Calculations with rev-vdW-DF2 in VASP are used to find, among 15 crystals that contain platinum, one whose elastic constant C12 equals 93.6 GPa within 7.0 GPa. One candidate is calculated at a time. The table below lists, for each candidate, the volume per atom obtained in earlier calculations.

| candidate | structure | volume per atom (Å³) |
|---|---|---|
| HfPtS4 | P3m1 | 20.85 |
| Pd3Pt | Cu3Au type | 15.00 |
| MnPt3 | Cu3Au type | 14.87 |
| NiPt3 | Cu3Au type | 14.33 |
| NbPtSe2S2 | P3m1 | 20.46 |
| Cu3Pt | Cu3Au type | 12.72 |
| ScPtSb | half-Heusler | 21.42 |
| PtRu3 | Cu3Au type | 13.94 |
| PtS2 | CdI2 type | 18.13 |
| TaPtSe4 | P-3m1 | 22.19 |
| PtS2 | P6_3mc | 19.18 |
| PtSe2 | CdI2 type | 20.58 |
| PtTe2 | CdI2 type | 25.09 |
| HfPtSi | half-Heusler | 18.67 |
| PtTeO | P3m1 | 16.52 |

For crystals that contain platinum, earlier results indicate that volume per atom and elastic constant C12 mostly move in opposite directions. Candidates with a larger volume per atom are therefore expected to have a lower elastic constant C12.

Calculated first, PtS2 (CdI2 type) has an elastic constant C12 of 62.6 GPa.

Since the result is below target, PtTeO is chosen for its smaller volume per atom of 16.52 Å³. It gives 95.6 GPa.

The result is close enough to 93.6 GPa, so this is the crystal that was looked for. The search took two runs.